## Selection of a crystal of prescribed mean nearest-neighbour distance from crystals that contain palladium

The target is a mean nearest-neighbour distance of 2.454 Å ± 0.020 Å. Among 12 crystals that contain palladium, candidates are calculated one by one using r2SCAN (GPAW). The following table lists the known mean atomic mass of each candidate.

```
candidate            mean atomic mass (u)
LiPd (CsCl type)                    56.68
Cs2PdBr4 (P4/mmm)                   98.84
TiPdGe (P-62m)                      75.64
PdRuSiGe (P2_1)                     77.05
Ni2Pd7Sn2Sb (P-3m1)                101.79
Pd3Rh5Mo (Imm2)                    103.31
Pd4Si3Ge (P2_1)                     72.82
PdSb (NiAs type)                   114.09
Pd3Sn (Fm-3m)                      109.49
LuPd3 (Cu3Au type)                 123.56
Na2PdC2 (P-3m1)                     35.28
Sc2ZnPd (Heusler)                   65.43
```

Candidates are ordered using a trend found earlier for crystals that contain palladium, in which a higher mean atomic mass mostly goes with a larger mean nearest-neighbour distance. Initial candidate: Pd3Sn, with 2.760 Å. Since the result is too high, the next candidate has a lower mean atomic mass. PdRuSiGe, with 77.05 u, gives 2.464 Å. With this result, the crystal matching the target of 2.454 Å is found.